For TaNb2N3 (Pmn2_1), the biaxial strain in the (001) plane is sought at which the strain normal to the plane equals 0.461 % to within 0.090 %. The calculations employ PBE and were run in VASP 6.6.1. The runs are restricted to -1.6, -0.8, +0.8 and +1.6 %, and no other settings are available.

The initial run was made at +0.8 % and produced -0.455 %. The value obtained so far is too low. Since a crystal that is stretched in a plane usually gets thinner across it, the next run was made at -1.6 %, which gives 0.969 %.

A straight line through the last two runs reaches the target at about -0.74 %. The nearest available setting is -0.8 %, which gave 0.479 %. This lies within the tolerance of the target, and the search is concluded after three runs.